**Tuning the strain normal to the plane of IrO2 (rutile) by biaxial strain in the (001) plane**

The aim is to find the biaxial strain in the (001) plane that brings the strain normal to the plane of IrO2 (rutile) to 0.660 %, within 0.200 %. Each run is a PBEsol calculation in VASP. For reference, the available settings are -2.4, -1.2, +1.2 and +2.4 %, and no others.

At -2.4 %, the first calculation yields 1.545 %.

So far the result is too high, and a crystal that is stretched in a plane usually gets thinner across it. The search therefore continues with -1.2 %, and the value becomes 0.780 %. With this, the target of 0.660 % is reached within the tolerance, and no further runs are needed.